Which biaxial strain in the (001) plane gives LaTi2AgO6 (P4/mmm) a band gap of 2.13 eV within 0.01 eV? Calculations with r2SCAN in VASP answer this. The calculations start from structures that had already been relaxed with PBE. Calculations are available only at 0, +1.2, +2.4 and +3.6 %.

At 0 %, the first calculation yields 2.23 eV. Too high a value from the first run, made at the outermost setting, leaves one side to search. Running +1.2 % next yields 2.18 eV. The last two runs, joined by a straight line, point to about +2.4 %. At +2.4 %, the nearest setting available, the result is 2.13 eV. With the result this close to 2.13 eV, within the tolerance, no further runs are needed. The search took three runs.